We sought the pressure at which the mean nearest-neighbour distance of In6SbAs2P3 (P-4m2) reaches 2.52 Å, within 0.01 Å, using PET-OMAD-S calculations in UPET. Only the settings 0, 2, 4, 6 and 8 GPa are accessible in the present set of runs.

We started at 0 GPa, which gives 2.60 Å.

At this stage the result was too high. It is known that pressure usually brings the atoms closer together, so 2 GPa was chosen next, giving 2.57 Å.

Linear estimation from the last two results places the target near 5.3 GPa, so we ran 6 GPa, which yields 2.52 Å.

No further settings were tried, as this value falls within the tolerance. The search thus required three runs.